Which of 9 crystals of space group P-1 had a band gap of 1.145 eV, within 0.070 eV? To find out, we calculated the band gap of one candidate at a time, using r2SCAN in VASP.

For each candidate, the formation energy was available from earlier calculations, and we gathered these values into the table below.

| candidate | formation energy (eV/atom) |
|---|---|
| PdPt3Si4 | -0.656 |
| AlAuPt2F12 | -1.935 |
| ZrHfSiGeO8 | -2.963 |
| TaV3B4 | -0.860 |
| La3SiI5 | -1.650 |
| Pt4Se3S | -0.406 |
| Sc8Al2GaInN12 | -1.667 |
| AlCuPt2F12 | -2.092 |
| AlAgPt2F12 | -2.052 |

Our choice was guided by earlier results for crystals of space group P-1. In those, a higher formation energy had mostly come with a smaller band gap.

The first candidate was ZrHfSiGeO8, and its band gap came out as 2.051 eV.

Too high. We moved to a crystal with a higher formation energy and chose AlAuPt2F12, at -1.935 eV/atom. Its result was 1.126 eV.

The value lay within the tolerance, so this crystal was the one, and the search was complete after two runs.